Dependence of the maximum zone-centre phonon frequency without LO shift of TiSiO4 (Cmmm) on biaxial strain in the (001) plane

The aim is to find the biaxial strain in the (001) plane at which TiSiO4 (Cmmm) has a maximum zone-centre phonon frequency without LO shift of 869.47 cm⁻¹ within 4.00 cm⁻¹, using PBE calculations in GPAW 26.7.0. Runs are available only at -2, -1, 0, +1 and +2 %.

Run 1 at +2 %: 792.64 cm⁻¹. The starting run, at the edge of the range, returned a value below the target. This leaves settings on a single side. The run with +1 % follows and yields 809.29 cm⁻¹. A linear estimate from the last two runs puts the target near -2.6 %. The closest setting available is -2 %, and it yields 867.10 cm⁻¹. This meets the target of 869.47 cm⁻¹ within the allowed deviation. No further runs are needed.

All runs are collected in the following table, in the order of calculation.

| strain (%) | max. phonon at Γ, no LO shift (cm⁻¹) |
|---|---|
| 2 | 792.64 |
| 1 | 809.29 |
| -2 | 867.10 |